Pressure and the lattice parameter c of AlAgSe2 (I-42d)

For AlAgSe2 (I-42d), the pressure is varied until the lattice parameter c lies within 0.0200 Å of 11.1165 Å. The lattice parameter c at each setting is calculated with PBE in GPAW 26.7.0. Runs are available only at 0, 1.5, 3 and 6 GPa.

Run 1 at 1.5 GPa: 11.0084 Å. The result so far is too low. Since pressure usually shortens the lattice parameters, the next run uses 0 GPa, which gives 11.1304 Å. The result matches the target of 11.1165 Å within the tolerance, so the search stops after two runs.